Worked example: the pressure at which Al3Ga5As8 (Cm) reaches a given lattice parameter c

Worked exercise: using r2SCAN in GPAW, determine the pressure for which the lattice parameter c of Al3Ga5As8 (Cm) equals 6.88 Å to within 0.01 Å. Only the settings 0, 2, 4 and 8 GPa can be computed. Intermediate values are not available.

At 4 GPa the calculation gives 6.82 Å. Our value is too low at this stage. Since pressure usually shortens the lattice parameters, the next setting to try is 2 GPa, and it gives 6.87 Å. That result is close enough to the target of 6.88 Å, and the search ends after two runs.